Crystals that contain carbon screened for a target density

Target: density of 10.919 g/cm³, within 0.300 g/cm³, among 12 crystals that contain carbon. Method vdW-DF-C09, program SIESTA 5.4.2, one candidate per run. Candidates and their mean atomic masses, known in advance:

\begin{tabular}{lrr}
\hline
candidate & structure & mean atomic mass (u) \\
\hline
SiC & zinc blende & 20.0 \\
Ag2CO3 & P2\_1/m & 46.0 \\
Si2Ge2SnC & P3m1 & 55.4 \\
SiC & R-3m & 20.0 \\
WC & WC type & 97.9 \\
CaCO3 & R-3c & 20.0 \\
Sn3C & P3m1 & 92.0 \\
CrPC & R-3m & 31.7 \\
Si3GeC2 & Imm2 & 30.2 \\
Si3CO8 & C2/m & 18.7 \\
TaNbCN & P6\_3mc & 75.0 \\
Zr2Ge2SnC & P3m1 & 76.4 \\
\hline
\end{tabular}

Previous results show that, for crystals that contain carbon, the mean atomic masses and densities mostly rise together: a higher mean atomic mass goes with a higher density. The choice was made accordingly. Si3GeC2 is calculated first: 3.774 g/cm³. Since the result is too low, Zr2Ge2SnC follows, its mean atomic mass being higher at 76.4 u. It gives 5.910 g/cm³. Too low. Next is WC, whose mean atomic mass is higher (97.9 u). Result: 15.648 g/cm³. From a straight line through the latest two points, a mean atomic mass of about 87.5 u is expected. Sn3C (92.0 u) is calculated next: 6.422 g/cm³. Search closed without a match. From the results so far and the rule used to guide the search, the wanted crystal is expected to have a mean atomic mass between 92.0 u and 97.9 u, but none of the untried candidates falls in that range. The closest result was obtained for Sn3C, at 6.422 g/cm³. Runs made: four runs.